Among 9 crystals of four elements, I want the one whose band gap comes to 1.4 eV within 0.1 eV. The band gap is calculated with HSE06 in VASP, candidate by candidate. The geometries come from an earlier relaxation with rVV10.

The candidates with their known mean atomic mass:

```
candidate           mean atomic mass (u)
CrGaS2Br2 (Pmm2)                    57.6
Pb4TeSeS2 (Pm)                     137.4
ScGe2SbTe5 (P3m1)                  105.6
GaGe2BiSe5 (P3m1)                   91.0
AlGaS2Br2 (Pmm2)                    53.4
GeSb2Te2Se2 (R3m)                  104.2
AlB2SbN2 (Cm)                       33.1
Cr2SiGeSe6 (R3)                     67.9
Bi5SbTe3Se3 (P3m1)                 148.9
```

Among crystals of four elements, a higher mean atomic mass has mostly gone with a smaller band gap in earlier results, so I let the mean atomic mass guide my choice. I begin with GaGe2BiSe5 and get 0.6 eV. Too low. I switch to a lower mean atomic mass, choosing AlGaS2Br2 at 53.4 u: 2.3 eV. Taking the last two results as a straight line, the target lies at a mean atomic mass near 73.3 u, so I calculate Cr2SiGeSe6 (67.9 u) next: 1.5 eV. This is the crystal I was looking for, and the search ends after three runs.